## Looking among crystals of space group C2 that contain oxygen for a set Young's modulus

Of 12 crystals of space group C2 that contain oxygen, one is sought whose Young's modulus is 124.90 GPa, within 4.00 GPa. Runs use MACE-MPA-0+D3(BJ) in MACE 0.3.16, one candidate after another. The table lists the volume per atom for each candidate, taken from earlier calculations.

| candidate | volume per atom (Å³) |
|---|---|
| Zr3Hf3Si2O16 | 10.769 |
| HfSi4GeO12 | 13.966 |
| Al3As2PO12 | 13.621 |
| Y2ScCu2AgO6 | 15.007 |
| CdGe2SnO7 | 13.134 |
| MgSc3HfIn3O12 | 14.530 |
| LaScNb2O8 | 12.550 |
| LaYTa2O8 | 13.083 |
| LuYSi2O7 | 12.837 |
| Ge3SnO7 | 12.354 |
| SiSn2PbO8 | 13.844 |
| LaScSi2O7 | 12.807 |

Earlier results for crystals of space group C2 that contain oxygen show that those with a larger volume per atom mostly have a lower Young's modulus. This guides the choice here, though the rule is drawn from crystals of space group C2 that contain oxygen only. First candidate: HfSi4GeO12. It gives 59.41 GPa. Since the value is too low, Ge3SnO7 is chosen for its smaller volume per atom of 12.354 Å³. Its result is 122.14 GPa. This crystal is the one sought. The search is complete after two runs.